**Adjusting biaxial strain in the (100) plane to reach a chosen minimum direct gap in AlGaO3 (Cm)**

Target: a minimum direct gap of 3.326 eV for AlGaO3 (Cm), within 0.008 eV. To get there, the biaxial strain in the (100) plane is changed and each run is calculated in SIESTA 5.4.2 with BLYP+D3(BJ). The crystal structures were relaxed beforehand with PBEsol. The available settings are 0, +1, +2 and +3 %, and no others can be run.

Beginning with 0 %, the value comes out at 3.371 eV.

Too high on the first run, which already used an extreme setting. The remaining choices all lie on one side. Trying +2 %: 3.273 eV.

The last two runs, joined by a straight line, put the target near +0.9 %. Next is +1 %, the nearest available, with 3.325 eV.

This meets the target of 3.326 eV. Search ends.